At which pressure does the minimum direct gap of Al2CO (P-6m2) reach 2.64 eV, within 0.01 eV? r2SCAN calculations in VASP answer this. No setting other than 0, 3, 6 and 9 GPa can be run.

Starting at 0 GPa, the value is 2.47 eV. Starting from an end of the range gave a value that was too low. All remaining settings lie on one side, and 6 GPa is next. The result is 2.64 eV. This is within the tolerance, so the search ends.